# Finding a given shear modulus among crystals of three elements

The target is a shear modulus of 11.7 GPa, within 2.0 GPa. The candidates are 10 crystals of three elements. They are calculated one after the other with PET-MAD-S 1.6 in UPET.

The table lists the mean nearest-neighbour distance of each candidate from earlier calculations.

```
candidate,structure,mean nearest-neighbour distance (Å)
Rb4PBr,P-6m2,3.38
Cd2SnF6,Cmmm,2.37
LaPd3Se4,Pm-3n,2.57
YBi3Cl12,Im-3m,2.67
NaAlGa3,P6/mmm,2.78
In5Sb4As,Imm2,2.76
Zr2CN,Pmmm,2.30
MgHgS2,P4/mmm,2.69
YAlN2,P-4m2,2.03
Al4P3N,P-43m,2.13
```

The choice is guided by earlier results. For crystals of three elements, a larger mean nearest-neighbour distance mostly means a lower shear modulus.

1. The first candidate is In5Sb4As. Its shear modulus comes out at 21.2 GPa.
2. Since the result is too high, the next choice is NaAlGa3, with a larger mean nearest-neighbour distance of 2.78 Å. The calculation gives 11.4 GPa.

The result matches the target within the tolerance. The search ends with this crystal after two runs.